## Tuning the lattice parameter b of WSi2 (I4/mmm) through the share of Si replaced by Ge

The lattice parameter b of WSi2 (I4/mmm) should come to 4.529 Å, within 0.008 Å. The question is which share of Si replaced by Ge achieves this, and HSE06 calculations in the unnamed code settle it. The calculations could be run only at 0, 12.5, 62.5, 87.5 and 100 %.

We start at 62.5 %. The result is 4.630 Å. The value is too high. One run cannot tell us the direction, so we try 12.5 % next. The result is 4.554 Å.

The value moved toward the target but did not reach it. The next run, at 0 %, goes further. It gives 4.534 Å. This meets the target closely enough, and the search ends.

The runs are gathered in the table that follows. Their order matches the order in which they were made.

| share replaced (%) | b (Å) |
|---|---|
| 62.5 | 4.630 |
| 12.5 | 4.554 |
| 0 | 4.534 |